We want a longitudinal speed of sound of 4.23 km/s for GaSb (zinc blende), within 0.02 km/s. The setting to change is the share of Ga replaced by Al. All runs are PBEsol calculations in VASP. The available settings are 25, 50, 75 and 100 %. Runs at any other setting are not possible.

We start at 50 %. The result is 4.36 km/s.

This lies above the target. A second run at 100 % shows the direction. It gives 4.68 km/s.

By a straight line through the last two runs, the target lies near 30 %. The nearest setting is 25 %. It yields 4.23 km/s.

That is within the tolerance, so the search stops here.